Using r2SCAN in the unnamed code, I looked for the uniaxial strain along z at which the volume per atom of GaSb (zinc blende) equals 29.42 Å³ to within 0.04 Å³. The settings available to me were limited to 0, +0.5, +1, +1.5, +2, +2.5 and +3 %.

The first calculation, at 0 %, comes out at 28.83 Å³. So far the value was too low. It is well established that stretching a crystal usually gives it more volume, so the next setting to try was +1.5 %, and it gave 29.26 Å³. A straight line through the last two runs reaches the target at about +2.06 %. The nearest setting available is +2 %, and it gives 29.40 Å³. This is within the tolerance, so the search is over.